We want to find the biaxial strain in the (0001) plane that brings the volume per atom of TiSiC2 (R3m) to 11.40 Å³, give or take 0.03 Å³, using PBEsol in GPAW. Runs can be done at -1.5, -0.75, 0, +0.75 and +1.5 %, but not at any setting in between or beyond.

At -0.75 %, the first result is 11.50 Å³.

So far the value is too high. Since stretching a crystal usually gives it more volume, the next setting to try is -1.5 %, which gives 11.38 Å³.

This result is close enough, so no further runs are needed.